**The ionisation energy of films that contain oxygen: locating a target value**

Which of the 11 films that contain oxygen has an ionisation energy of 3.90 eV? A result within 0.10 eV is accepted, and the ionisation energy is obtained for each candidate separately from PBEsol calculations in GPAW. For each candidate, the mean nearest-neighbour distance has been calculated previously. These values are collected in the table.

```
candidate       crystal structure    film  mean nearest-neighbour distance (Å)
CsReO4(001)              I4_1/amd   7.3 Å                                 1.94
ZrHfO4(001)                  P2_1   5.2 Å                                 1.98
CaSeO4(001)                I4_1/a   8.7 Å                                 1.78
LaNbSi2O8(100)              I-4m2  10.3 Å                                 1.74
La2O3(10-11)                P-3m1  11.8 Å                                 2.28
LaYO3(11-20)                 P3m1   5.7 Å                                 2.19
BiVO4(001)                 I4_1/a   5.8 Å                                 1.81
ZnO(110)              zinc blende   6.5 Å                                 1.90
Na2SO4(010)                  Fddd   7.3 Å                                 1.72
YVPb2O6(010)                 Amm2   6.2 Å                                 1.94
SiGeO4(001)                    C2  19.0 Å                                 1.67
```

Earlier results for films that contain oxygen show that those with a larger mean nearest-neighbour distance mostly have a lower ionisation energy. This is used to guide the choice of the next candidate. The search is begun with CsReO4(001), for which 7.37 eV is obtained. As the result is too high, La2O3(10-11) is taken next, its mean nearest-neighbour distance of 2.28 Å being larger. The calculation gives 2.18 eV. From a linear estimate based on the last two results, the target should be met at a mean nearest-neighbour distance near 2.17 Å. The closest candidate left is LaYO3(11-20), with 2.19 Å, for which 3.89 eV is obtained. The crystal sought has thus been found, after three runs.